### Finding a crystal with the wanted transverse speed of sound among crystals of space group I-4 that contain sulfur

We have 13 crystals of space group I-4 that contain sulfur and want the one whose transverse speed of sound is 3.03 km/s, give or take 0.06 km/s. Using r2SCAN in GPAW 26.7.0, we compute the transverse speed of sound candidate by candidate.

Here are the candidates with their known mean atomic mass:

```
candidate   mean atomic mass (u)
In4SeC2S                   74.29
ZnAg2SiS4                  54.68
ZnAlCdAgS4                 55.11
InTlAg2S4                  82.90
GeSnS4                     53.26
ZnBeGaCuS4                 41.99
Li2ZnSiS4                  29.45
Al4SeC2S                   30.37
In2CdS4                    67.18
ZnInCdCuS4                 60.55
Ga4Ge2SeS                  66.90
NaSrLiGeS4                 39.80
ZnCu2SiS4                  43.60
```

For crystals of space group I-4 that contain sulfur, earlier results suggest a simple rule: a higher mean atomic mass mostly means a lower transverse speed of sound. We follow it here.

1. First up is In4SeC2S, with a transverse speed of sound of 2.59 km/s.
2. Since the result is below the target, we pick Ga4Ge2SeS, with a lower mean atomic mass of 66.90 u. Result: 2.76 km/s.
3. The last two results, joined by a straight line, suggest a mean atomic mass of about 55.16 u. Nearest among the rest is ZnAlCdAgS4 with 55.11 u, and it comes out at 2.34 km/s.
4. Contrary to the tendency, the result for ZnAlCdAgS4 moves away from the target. Other factors besides the mean atomic mass matter, and we go on. Since the result is below the target, we pick ZnBeGaCuS4, with a lower mean atomic mass of 41.99 u. Result: 3.34 km/s.
5. By a linear estimate, the target should sit at a mean atomic mass near 46.06 u. So we try ZnCu2SiS4, whose mean atomic mass of 43.60 u is closest, and obtain 3.08 km/s.

This is the crystal we were looking for, found after five runs.